### Locating a crystal with a specified effective electron mass among crystals that contain indium

Target: an effective electron mass of 0.05 mₑ, within 0.01 mₑ, among 8 crystals that contain indium. Candidates are calculated sequentially with RPBE in GPAW. Each candidate's band gap has already been calculated. The values are summarised in the table below.

| candidate | structure | band gap (eV) |
|---|---|---|
| ScInN2 | P3m1 | 1.36 |
| YInN2 | R-3m | 1.40 |
| Al2InSbAs2 | I-4m2 | 0.52 |
| YInN2 | P3m1 | 0.64 |
| AlInP2 | P-4m2 | 1.55 |
| Al2InSbP2 | I-4m2 | 0.90 |
| Al5InP6 | P3m1 | 1.28 |
| AlGaIn2O6 | P-6m2 | 1.50 |

In earlier results for crystals that contain indium, crystals whose band gap is larger mostly have an effective electron mass that is larger as well. This trend steers the search. The search starts with Al5InP6. Its effective electron mass comes out at 0.36 mₑ. Too high. The next choice is Al2InSbAs2, whose band gap of 0.52 eV is smaller, and it yields 0.05 mₑ. With this result inside the tolerance, the crystal sought has been found.